We want to find the biaxial strain in its plane at which the mean nearest-neighbour distance of MoS2 (single layer) reaches 2.428 Å, within 0.003 Å. To answer this, we run PET-MAD-S 1.6 calculations in UPET 0.3.1. For this question, results are available only for 0, +1.5, +3 and +4.5 %.

Our starting point is 0 %. There the result is 2.409 Å. We know that stretching a crystal usually moves its atoms apart. With the current value too low, this points to +3 % as the next setting, and the run there gives 2.436 Å. A straight line through the last two runs reaches the target at about +2.1 %. The nearest setting available is +1.5 %, which gives 2.422 Å. No available setting meets the target of 2.428 Å. It lies between the results for the neighbouring settings +1.5 % and +3 %, yet both miss it by more than the tolerance. The best we can offer is +1.5 %, which gives 2.422 Å, and a linear interpolation puts the target at roughly +2.1 %.